At which biaxial strain in the (001) plane does MnO2 (Pnnm) attain a density of 5.264 g/cm³, within 0.005 g/cm³? The question was addressed by a series of PBEsol calculations in VASP. Only the settings 0, +0.5, +1 and +1.5 % can be used for the runs.

At 0 %, the first calculation yielded 5.329 g/cm³. Because stretching a crystal usually lowers its density, a result that is too high indicates on which side the next setting lies. +0.5 % was therefore run, giving 5.295 g/cm³. From a straight line through the last two points, the target is expected at approximately +0.96 %, so the nearest available setting, +1 %, was used next, giving 5.261 g/cm³. With this result inside the tolerance, the search was concluded after three runs.